## A crystal with a set formation energy among crystals of space group Cm that contain phosphorus

11 crystals of space group Cm that contain phosphorus are candidates. Target formation energy: −0.286 eV/atom, within 0.010 eV/atom. Each is calculated in turn with PBE in SIESTA. Earlier calculations give the volume per atom of each candidate:

| candidate | volume per atom (Å³) |
|---|---|
| AlGa2P3 | 21.238 |
| AlGaInP3 | 22.807 |
| Al2B2PN3 | 11.559 |
| Al2GaIn3As3P3 | 25.284 |
| Ga8AsP7 | 21.564 |
| Al4GaIn2As6P | 24.966 |
| Al3In2Sb2P3 | 26.873 |
| In8AsP7 | 27.156 |
| Al3Ga2InP5N | 20.031 |
| Al4Ga2InAs6P | 24.237 |
| Al8AsP7 | 21.402 |

Earlier results for crystals of space group Cm that contain phosphorus show that those with a larger volume per atom mostly have a higher formation energy. This guides the choice. The first candidate, In8AsP7, gives −0.231 eV/atom. This is too high, so a crystal with a smaller volume per atom is taken next: Al2GaIn3As3P3, whose volume per atom is 25.284 Å³. It gives −0.359 eV/atom. By a straight line through the last two points, the target lies near 26.352 Å³ in volume per atom. Al3In2Sb2P3 (26.873 Å³) is nearest and gives −0.290 eV/atom. This is the crystal sought, found after three runs.